A search among crystals of three elements for a given band gap

The target is a band gap of 2.567 eV, within 0.100 eV, among 10 crystals of three elements. We evaluate the candidates singly with mBJ in VASP. The crystal structures stem from an earlier PBEsol relaxation. The known mean atomic mass of all candidates appears in the table below.

```
candidate,structure,mean atomic mass (u)
Cd2TeS,P3m1,96
MnSiN2,Pna2_1,28
Zr3GeO8,Cm,40
Si3SnO8,Immm,28
PbZrO3,Pnma,69
CdPbS2,P3m1,96
Si5SnC6,Cm,28
Pb2P2S7,C2,64
SiGeO4,I-4m2,27
Ga4SbAs3,Cm,78
```

Among crystals of three elements, a higher mean atomic mass mostly goes with a smaller band gap, according to earlier results. The search uses this to pick the next candidate.

For Zr3GeO8, the first candidate, we obtain a band gap of 4.707 eV.

Too high. The next candidate, Ga4SbAs3, has a higher mean atomic mass (78 u) and yields 0.792 eV.

From a linear estimate, the target lies at a mean atomic mass of about 61 u. Among the candidates left, Pb2P2S7 is closest with 64 u, giving 2.467 eV.

The search ends with Pb2P2S7, at 2.467 eV, after three runs.